We searched among 11 crystals that contain cadmium for one with a minimum direct gap of 1.82 eV, within 0.03 eV, calculating the minimum direct gap with B3LYP in PySCF for one candidate at a time. The crystal structures used in these calculations had been relaxed beforehand with PBE.

For all candidates, the mean atomic mass is available in advance and is summarized below.

| candidate | structure | mean atomic mass (u) |
|---|---|---|
| CdS | wurtzite | 72.2 |
| CdSe | wurtzite | 95.7 |
| Cd4SeS3 | P3m1 | 78.1 |
| Cd3HgSe4 | Pm | 106.7 |
| Cd3SeS2 | P3m1 | 80.1 |
| Cd2SeS | P6_3mc | 84.0 |
| CdTe | P3_121 | 120.0 |
| CdPbTeS | Pmmn | 119.8 |
| CdSe | zinc blende | 95.7 |
| In2CdSe4 | I-42m | 94.0 |
| Cd3HgTe4 | Pm | 131.0 |

For crystals that contain cadmium, a higher mean atomic mass has mostly been found alongside a smaller minimum direct gap in earlier results, which informed the order in which candidates were examined. For the first candidate, CdSe (wurtzite), we obtain a minimum direct gap of 1.64 eV. This is below the target, so we turned to a crystal with a lower mean atomic mass, namely Cd2SeS (84.0 u), which gives 1.78 eV. Going by a linear estimate through the last two results, the target lies at a mean atomic mass near 80.7 u. Among the remaining crystals, Cd3SeS2 is closest with 80.1 u, and it gives 1.81 eV. This crystal is therefore the one sought, and the search ended after three runs.